### Search among crystals that contain titanium for a set formation energy

There are 10 crystals that contain titanium. We need one with a formation energy of -2.6866 eV/atom within 0.0500 eV/atom. Each candidate is run separately with rVV10 in VASP 6.6.1.

Earlier calculations give the mean nearest-neighbour distance of each candidate:

| candidate | structure | mean nearest-neighbour distance (Å) |
|---|---|---|
| Ti4AlSnC2 | P-6m2 | 2.337 |
| TiSn | NiAs type | 2.841 |
| Ti3WTe8 | P-6m2 | 2.811 |
| Ti2TaNbN4 | Pmm2 | 2.182 |
| Ti2NbSe2S4 | P3m1 | 2.493 |
| Ti4AlSiC2 | P-6m2 | 2.290 |
| Ti3Cu | Pm-3n | 2.579 |
| TiWTe2S2 | P-6m2 | 2.640 |
| Ti2SiGeO8 | I-4m2 | 1.751 |
| TiFeI6 | R3 | 2.795 |

Guide for the choice: among crystals that contain titanium, a larger mean nearest-neighbour distance has mostly come with a higher formation energy in earlier results.

First candidate: Ti4AlSiC2. Its formation energy is -0.7235 eV/atom.

Above target. Next candidate: Ti2SiGeO8, whose mean nearest-neighbour distance is smaller at 1.751 Å. Result: -2.6596 eV/atom.

The target was -2.6866 eV/atom. This crystal meets it, so the search stops.